This search identifies, among 10 crystals that contain iron, a crystal whose net spin moment per atom equals 1.64 μB within 0.06 μB, calculating one candidate at a time (LDA, VASP 6.6.1).

Previously calculated densities of states near the Fermi level of the candidates are given below.

```
candidate,DOS within 0.2 eV of the Fermi level (states/eV per atom)
MnFeCo3Pd3 (Pmmm),1.313
Fe3Co4Pt (I4/mmm),0.921
FePd6Sb (P4/mmm),0.823
FePd (CsCl type),1.538
VFe (CsCl type),1.519
Fe2CoNiB4 (Pm),0.563
FeCoB2 (Amm2),0.676
FeHgPd2O4 (C2/m),0.635
YFe2CoH6 (Amm2),0.632
Mn3Fe3Si2 (P-6m2),1.526
```

Earlier results show that crystals that contain iron with a higher density of states near the Fermi level mostly have a larger net spin moment per atom. The selection follows this trend.

1. First, Mn3Fe3Si2 is calculated: 0.70 μB.
2. This is too low, so a crystal with a higher density of states near the Fermi level follows: FePd (1.538 states/eV per atom), giving 1.63 μB.

This crystal meets the target of 1.64 μB, ending the search after two runs.